This section describes a search for the biaxial strain in the (010) plane at which the calculated mean nearest-neighbour distance of NbW2MoSi8 (P2/m) equals 2.607 Å within 0.001 Å. All runs used PET-OMAD-S as implemented in UPET 0.3.1. Runs are available at -0.5, 0, +0.5 and +1 % and at no other settings.

The initial setting of -0.5 % results in 2.600 Å.

The current value is too low. As stretching a crystal usually moves its atoms apart, the appropriate next setting is 0 %, and this yields 2.608 Å.

This meets the target within the tolerance, and the search is therefore complete.